An elastic constant C44 of 62.8 GPa, within 2.0 GPa, is the target for a search among 10 crystals of three elements. Each candidate is calculated in turn with SevenNet-l3i5 in SevenNet.

Listed below is the volume per atom of every candidate, as known from earlier calculations.

| candidate | structure | volume per atom (Å³) |
|---|---|---|
| Hf4AlN3 | P6_3/mmc | 13.9 |
| NiCu2Ir | P4mm | 12.5 |
| Co12PdIr3 | P-6m2 | 12.2 |
| Al3GaSe6 | R-3 | 22.2 |
| LiAg2As | Heusler | 17.3 |
| Cu6AuSn | P4/mmm | 13.9 |
| TiNiSi | half-Heusler | 14.3 |
| Ca3ZnO4 | P4/mmm | 13.2 |
| MgPtSb | half-Heusler | 21.4 |
| CeIr3B | Pm-3m | 15.7 |

The choice is guided by earlier results for crystals of three elements, in which a larger volume per atom mostly came with a lower elastic constant C44. The first candidate is CeIr3B, with a calculated elastic constant C44 of 20.6 GPa. A smaller volume per atom is sought because the last value is too low. The candidate Co12PdIr3 (12.2 Å³) is taken and gives 61.8 GPa. The target of 62.8 GPa is met, so this is the crystal that was looked for.